**Finding the biaxial strain in the (001) plane that gives HfNbO4 (P-4m2) a set strain normal to the plane**

The task was to find the biaxial strain in the (001) plane that brought the strain normal to the plane of HfNbO4 (P-4m2) to -0.5 %, within 0.1 %. Calculations were done with PBE in VASP. The search was limited to the settings for which runs were possible, namely -2, -1, +1 and +2 %.

At -2 %, the first result was 1.2 %. The result so far was too high. It is known that a crystal that is stretched in a plane usually gets thinner across it, so +1 % was chosen next and gave -0.5 %. The value was within the tolerance, which ended the search.